The band gap of RbHgF3 (cubic perovskite) as a function of biaxial strain in the (001) plane: locating a target value

Aim of this experiment: find the biaxial strain in the (001) plane that brings the band gap of RbHgF3 (cubic perovskite) to 0.48 eV (tolerance 0.01 eV). Method: PBE, as implemented in VASP. In this protocol, the allowed settings are fixed to 0, +1, +2 and +3 %. Intermediate settings cannot be run.

At 0 %, the first calculation gives 0.57 eV. The first run used a setting at one end of the available range, and its result came out too high. Only settings on one side are left to try, so the next run uses +2 %. It gives 0.50 eV. From a linear estimate through the two most recent runs, the target should lie at about +2.6 %. The next run is at +3 %, the nearest available setting, and gives 0.48 eV. This lies within the tolerance around the target of 0.48 eV, so the search ends after three runs.